At what biaxial strain in the (11-20) plane does the maximum zone-centre phonon frequency without LO shift of K3I2Cl (P-3m1) reach 151.9 cm⁻¹, within 0.6 cm⁻¹? We answer this with calculations using PBEsol in the unnamed code. Only the following settings are available for runs: -2.4, -1.2, 0, +1.2 and +2.4 %.

The first run, at 0 %, gives 150.7 cm⁻¹. This is too low, and one run cannot tell us which way to go. A second run at +1.2 % gives 149.3 cm⁻¹.

From a straight line through the last two points we estimate -1.0 %. The closest setting available is -1.2 %, giving 153.5 cm⁻¹. No setting meets the target of 151.9 cm⁻¹. Its value lies between the results for the neighbouring settings -1.2 % and 0 %, but both miss the tolerance. The nearer one is 0 %, which gives 150.7 cm⁻¹. Interpolating linearly between them, the target would be reached at about -0.5 %.